The aim was to find the strain along [100] under uniaxial stress at which the volume per atom of AlIn4As5 (I-4m2) reached 26.96 Å³, within 0.01 Å³. This was determined by calculations with PBEsol in Quantum ESPRESSO 7.5. The available settings were limited to -2.4, -1.6, -0.8 and 0 %, and no runs were made at other values.

A first calculation at 0 % yielded 27.05 Å³. -0.8 % was tried next and gave 26.95 Å³. It had been chosen because the value was too high and because stretching a crystal usually gives it more volume. At -0.8 % the value of 26.95 Å³ met the target, and the search ended after two runs.